The question addressed is which of 11 crystals of space group Pmm2 reaches a density of 6.698 g/cm³, within 0.300 g/cm³. The density is obtained candidate by candidate from r2SCAN calculations in VASP.

The mean atomic mass of each candidate is already known and is listed below.

| candidate | mean atomic mass (u) |
|---|---|
| Si4GeC3 | 28 |
| NbPb2AsO6 | 68 |
| ZrTaSiGe | 93 |
| SiGe | 50 |
| TaNbN2 | 75 |
| NbPb2BiO6 | 81 |
| BaSrHfTiO6 | 55 |
| NiPtW2 | 155 |
| GaIn3Sb3P | 101 |
| In2Ni3Cu3 | 75 |
| NbPb2SbO6 | 73 |

For crystals of space group Pmm2, earlier results indicate that the density is mostly higher where the mean atomic mass is higher. This trend is used to choose the next candidate.

NbPb2AsO6 is calculated first. Its density is 7.568 g/cm³. The value is above the target. A lower mean atomic mass is therefore sought, and BaSrHfTiO6 (55 u) is calculated next, giving 6.806 g/cm³. This crystal therefore meets the target of 6.698 g/cm³, and the search concludes after two runs.